Among 13 crystals that contain ruthenium, we look for one whose formation energy is −0.9680 eV/atom, give or take 0.0800 eV/atom, using SevenNet-0 in SevenNet 0.13.0 to calculate one candidate after another. The following table lists the mean nearest-neighbour distance of the candidates, known from earlier calculations.

| candidate | structure | mean nearest-neighbour distance (Å) |
|---|---|---|
| Sr2HfRuO6 | P4/mmm | 2.18 |
| ZrRuO4 | I4_1md | 2.03 |
| PdRuGe | P4/nmm | 2.47 |
| SrCaZrRuO6 | I-4 | 2.12 |
| BaCaRu2O6 | P4/mmm | 2.14 |
| Ti4Ru2CN | P-3m1 | 2.26 |
| Al4NiIr2Ru | R-3m | 2.56 |
| Ti2PdRuGe4 | Pm | 2.58 |
| Al4Ni3Ru | P4/mmm | 2.53 |
| NiPd2RuGe2 | P4/nmm | 2.43 |
| Mg2RuO4 | Cmce | 1.97 |
| PtRuSiGe | Pmn2_1 | 2.44 |
| SrRuO3 | Cmcm | 2.13 |

Among crystals that contain ruthenium, a larger mean nearest-neighbour distance has mostly gone with a higher formation energy in earlier results, and the search uses this to pick candidates.

1. First up is Al4Ni3Ru, which gives −0.7109 eV/atom.
2. Since the result is too high, the search turns to PdRuGe, whose mean nearest-neighbour distance is smaller at 2.47 Å. Its result is −0.3154 eV/atom.
3. Here the rule of thumb fails: PdRuGe takes the result away from the target. Clearly the mean nearest-neighbour distance is not the whole story, and the search goes on. Since the result is too high, the search turns to Ti4Ru2CN, whose mean nearest-neighbour distance is smaller at 2.26 Å. Its result is −0.9330 eV/atom.

This is the crystal the search was looking for, found after three runs.